**The minimum direct gap of crystals of three elements and the choice of a crystal**

We now seek, among 11 crystals of three elements, a crystal with a minimum direct gap of 4.766 eV, allowing 0.300 eV. The minimum direct gap is obtained with G0W0@HSE06 in VASP for one candidate after another. The structures used here are not relaxed with the present method but had been relaxed earlier with HSE06.

For every candidate the mean atomic mass is already known, and the table below lists it.

| candidate | structure | mean atomic mass (u) |
|---|---|---|
| W3MoO12 | I4mm | 52.47 |
| Ga2TeSe | Ima2 | 86.50 |
| TiSiO4 | F-43m | 23.32 |
| GaAuS2 | I-42d | 82.70 |
| HfSi5N8 | I-4 | 30.78 |
| LiNbO3 | R3c | 29.57 |
| Cs2PtCl6 | Fm-3m | 74.84 |
| SiGeO4 | I-4 | 27.45 |
| NbAlO4 | C2/m | 30.65 |
| InAlSb2 | P3m1 | 96.33 |
| Rb2PtCl6 | Fm-3m | 64.30 |

Earlier results for crystals of three elements show that those with a higher mean atomic mass mostly have a smaller minimum direct gap. This guides the choice of the next candidate. Starting with TiSiO4, we find a minimum direct gap of 7.871 eV. Since the value is too high, the next candidate is W3MoO12, with a higher mean atomic mass of 52.47 u. Its result is 1.444 eV. A linear estimate from the last two results places the target near a mean atomic mass of 37.40 u. The closest candidate left is HfSi5N8, with 30.78 u. It yields 5.246 eV. The search therefore finishes without finding the crystal it was meant to find. From the values obtained and the rule behind the choice of candidates, one expects that crystal to have a mean atomic mass in the range from 30.78 u to 52.47 u. The candidates still untried all lie outside this range. The closest value seen so far is 5.246 eV, obtained for HfSi5N8.